This section searches 10 point defects in crystals that contain barium for a defect formation energy of 5.761 eV ± 0.200 eV. Calculations use PBEsol in VASP, one candidate at a time. Earlier calculations give the following outward shift of the neighbours for each candidate.

| candidate | crystal structure | defect | mean outward shift of neighbours (Å) |
|---|---|---|---|
| Ba4Ta2O9 | P6_3/m | Ba vacancy (site 2 of 3), cell of 29 atoms | 0.15 |
| BaPtSb | P-6m2 | Sb vacancy, cell of 23 atoms | 0.16 |
| Ba2LaTlCu2O7 | Pmm2 | O vacancy (site 1 of 4), cell of 25 atoms | 0.02 |
| BaTe2 | I4/mcm | Ba vacancy, cell of 23 atoms | -0.06 |
| BaZr2PbO6 | Amm2 | O vacancy (site 4 of 4), cell of 29 atoms | 0.20 |
| BaSrSi4 | P2/m | Si vacancy (site 1 of 2), cell of 23 atoms | -0.24 |
| Ba3ZrTi2O9 | Cmm2 | O vacancy (next to 1 Ti), cell of 29 atoms | 0.30 |
| Ba2ZnWO6 | Fm-3m | W-on-Zn antisite, cell of 40 atoms | -0.07 |
| BaSn2PbO6 | Amm2 | Pb-on-Sn antisite, cell of 30 atoms | 0.07 |
| BaZn2P2 | I4/mmm | P vacancy, cell of 24 atoms | -0.12 |

For point defects in crystals that contain barium, earlier results indicate that the defect formation energy is mostly higher where the outward shift of the neighbours is larger. Candidates are selected accordingly.

1. The search starts with the Si vacancy in BaSrSi4, which gives 0.966 eV.
2. Since the value is below the target, the Pb-on-Sn antisite in BaSn2PbO6 is chosen for its larger outward shift of the neighbours (0.07 Å). Result: 2.853 eV.
3. Too low. Next candidate with a larger outward shift of the neighbours: the O vacancy in Ba3ZrTi2O9 (0.30 Å), result 5.674 eV.

Search complete: this crystal meets 5.761 eV.